### Finding the biaxial strain in the (11-20) plane at which GaN (wurtzite) reaches the wanted band gap

Using PBEsol in the unnamed code, we search for the biaxial strain in the (11-20) plane at which the band gap of GaN (wurtzite) equals 1.74 eV within 0.02 eV. The available settings are limited to 0, +0.8, +1.6 and +2.4 %.

Run 1 at 0 % gives 1.88 eV.

Result of the first run: too high, at the end of the range of settings. The search therefore continues on the one remaining side, with +0.8 %, which gives 1.74 eV. The result meets the target of 1.74 eV within tolerance, and the search is complete.